A search among crystals that contain cadmium for a given electron mean free path at 300 K

The target is an electron mean free path at 300 K of 8.07 nm, within 0.70 nm. There are 8 crystals that contain cadmium to choose from. Each is calculated in turn with PBEsol in the unnamed code. The table below shows the Drude plasma energy for each candidate. The values come from earlier calculations.

```
candidate         Drude plasma energy (eV)
CaCd (CsCl type)                     6.155
CdAg2Au (P-3m1)                      7.836
HfCd3 (I4/mmm)                       4.759
BaCd (CsCl type)                     4.667
Ti3CdC (Pm-3m)                       3.245
CdPd (WC type)                       6.673
SrCd (CsCl type)                     4.848
Ti3CdN (Pm-3m)                       2.896
```

Earlier results for crystals that contain cadmium show a trend. Those with a higher Drude plasma energy mostly have a longer electron mean free path at 300 K. We use this to guide the choice.

1. First, BaCd is calculated. The result is 6.80 nm.
2. Since the value is too low, we move to a higher Drude plasma energy. The candidate is SrCd (4.848 eV), which gives 7.95 nm.

This crystal meets the target. The search took two runs.